### Finding the biaxial strain in the (001) plane that gives Sr2TiMnO6 (P4/mmm) a chosen density

The question is which biaxial strain in the (001) plane brings the density of Sr2TiMnO6 (P4/mmm) to 5.30 g/cm³, within 0.01 g/cm³. Runs with SevenNet-l3i5 in SevenNet 0.13.0 are used to find it. The available runs cover the settings -1.6, -0.8, 0, +0.8 and +1.6 %. No other setting can be run.

At 0 %, the result is 5.19 g/cm³. It is known that stretching a crystal usually lowers its density. With the current value too low, this fixes the side on which the next setting lies. The run at −1.6 % gave 5.30 g/cm³. With this result, the target of 5.30 g/cm³ is met within the tolerance. The search is complete.